This search goes through 17 crystals that contain scandium until one reaches a refractive index of 2.301 within 0.030. Calculations use PBEsol in VASP, one candidate at a time. Known values of minimum direct gap from earlier calculations are collected here for all candidates.

| candidate | structure | minimum direct gap (eV) |
|---|---|---|
| ScAl2GaN4 | R3m | 2.22 |
| YScN2 | P3m1 | 1.86 |
| ScTaO4 | Cmmm | 2.54 |
| ScAl2InN4 | R3m | 2.37 |
| ScAl2BiO6 | R3 | 2.99 |
| ScP | zinc blende | 1.51 |
| Sc2Ti2O7 | C2/m | 3.81 |
| ScAl2GaN4 | P-42m | 3.35 |
| Sc2AlGaS6 | R3 | 1.84 |
| Sc2AlN3 | Imm2 | 2.46 |
| ScAl2GaN4 | Cm | 3.25 |
| RbScO2 | R-3m | 3.60 |
| ScAuO2 | P6_3/mmc | 1.92 |
| ScGaB2N4 | Cm | 2.05 |
| ScAuS2 | R-3m | 1.78 |
| Sc2InN3 | Immm | 1.57 |
| ScGaIn2O6 | R3 | 2.55 |

The choice of candidate follows a trend seen in earlier results for crystals that contain scandium: a larger minimum direct gap mostly comes with a lower refractive index.

We start with ScGaIn2O6. Its refractive index comes out as 2.183. The value falls short. ScAl2InN4, with a smaller minimum direct gap of 2.37 eV, is tried next and gives 2.744. A straight line through the last two results puts the target at a minimum direct gap of about 2.51 eV. Of the remaining candidates, ScTaO4 comes nearest (2.54 eV) and gives 2.314. This is the crystal the search was looking for.